**Tuning the entropy at 298 K of GaCuO2 (R-3m) by share of Ga replaced by Al**

Target: an entropy at 298 K of 16.3 J/(K·mol of atoms) ± 0.2 J/(K·mol of atoms) for GaCuO2 (R-3m). Parameter varied: share of Ga replaced by Al. Method: PBEsol, VASP. Calculations can be carried out at the following settings only: 0, 33.3, 66.7 and 100 %.

Starting at 66.7 %, the calculation yields 17.9 J/(K·mol of atoms). The value exceeds the target, and one run does not show which way to go, so 0 % is tried next. It gives 20.9 J/(K·mol of atoms). The step went the wrong way, so the next run is at 100 %, on the other side. It gives 16.4 J/(K·mol of atoms). With this result inside the tolerance, the search is concluded.